Finding the strain along [100] under uniaxial stress that gives ZrTi2TaSi4 (Cmmm) the volume per atom we want

The question was at which strain along [100] under uniaxial stress the volume per atom of ZrTi2TaSi4 (Cmmm) reaches 15.42 Å³, within 0.01 Å³. I answered it with PBEsol calculations in VASP 6.6.1. For the setting itself, the options are limited to -1, -0.5, 0, +0.5 and +1 %.

First I tried 0 % and got 15.39 Å³.

With the current value too low, and given that stretching a crystal usually gives it more volume, the sensible next step was +0.5 %. It produced 15.42 Å³.

With that, the target of 15.42 Å³ is met within the tolerance, and the search is done.